### A search among crystals of space group P2_1/c for a crystal with a given band gap

Aim of this experiment: find, among 9 crystals of space group P2_1/c, one with a band gap of 5.373 eV (tolerance 0.200 eV). Method: rev-vdW-DF2 in CP2K, one candidate after the other. The following table gives the known mean atomic mass of the candidates.

| candidate | mean atomic mass (u) |
|---|---|
| PdPtSe4 | 102.9 |
| OsAsS | 99.1 |
| ZrHfO4 | 55.6 |
| FeAsS | 54.3 |
| GeH3F | 18.9 |
| PdPtTe4 | 135.3 |
| H3CCl | 10.1 |
| TiGeO4 | 30.7 |
| PdPtS4 | 71.6 |

For crystals of space group P2_1/c, earlier results indicate that the band gap is mostly smaller when the mean atomic mass is higher. The next candidate is chosen with this in mind. Run 1: PdPtSe4, which gives 0.000 eV. Since we are below the target, we move to a lower mean atomic mass. H3CCl, at 10.1 u, gives 5.266 eV. The search is complete: this is the crystal we were after, found after two runs.